### The formation energy of crystals of space group Pnma: a search for a target value

Calculations with PBE+U in VASP are used to search 9 crystals of space group Pnma. The target is a formation energy of -1.91 eV/atom, with a tolerance of 0.07 eV/atom. One candidate is calculated at a time.

The volume per atom of each candidate is known from earlier calculations. The values are listed below.

```
candidate  volume per atom (Å³)
EuTcGe                    20.68
AlFeBO4                    9.29
EuZnPd                    22.23
EuPd2Si                   19.12
PrGdIn                    31.07
GdIn4AgAu                 23.74
ZnNiGeO4                  11.29
EuAlCo                    19.72
VCoGeO4                   11.84
```

Among crystals of space group Pnma, a larger volume per atom mostly goes with a higher formation energy. We use this to guide the search.

The first candidate is EuAlCo. Its formation energy comes out as -0.09 eV/atom.

This is too high. The next candidate should have a smaller volume per atom. We take AlFeBO4, with a volume per atom of 9.29 Å³. It gives -2.71 eV/atom.

A straight line through the last two results puts the target at a volume per atom of about 12.47 Å³. Of the remaining candidates, VCoGeO4 comes nearest, at 11.84 Å³. It gives -1.92 eV/atom.

The result matches the target of -1.91 eV/atom. This crystal is the one sought.